Finding the biaxial strain in its plane at which Re3Te2Se2Br (single layer) reaches a given minimum direct gap

We seek the biaxial strain in its plane at which Re3Te2Se2Br (single layer) has a minimum direct gap of 1.06 eV. A deviation of 0.01 eV is accepted. The minimum direct gap is calculated with PBEsol, using VASP 6.6.1. The crystal structures had been relaxed beforehand with PBE. The choice of setting is limited. A run can be made at 0, +0.5, +1 and +1.5 % only.

A first calculation at +0.5 % yields 1.03 eV.

So far the value is too low. To learn which way to go, we calculate at 0 % as well. This gives 1.00 eV.

A linear estimate from the last two results points to about +1.00 %. We take the closest setting, +1 %, and obtain 1.06 eV.

That value falls within the tolerance, and the search stops here.